At what pressure does Nb2Pb4O9 (P-3m1) have a minimum direct gap of 4.343 eV, to within 0.030 eV? I find out with calculations in GPAW, using PBE0@PBE. Before these calculations I relaxed the crystal structures with a different method, r2SCAN. I can only run calculations at the following settings: 0, 2, 4 and 8 GPa.

The run at 0 GPa comes first and gives 4.489 eV.

I began at an extreme setting, and the value came out too high. That leaves the settings on a single side, and of these I take 4 GPa next. The result is 4.158 eV.

A linear estimate from the last two runs puts the target near 1.8 GPa. I run at 2 GPa, the closest available setting, and get 4.332 eV.

This meets the target of 4.343 eV within the tolerance, so no further run is needed.

The table below gathers every run from this entry, in the order I carried them out.

```
pressure (GPa),minimum direct gap (eV)
0,4.489
4,4.158
2,4.332
```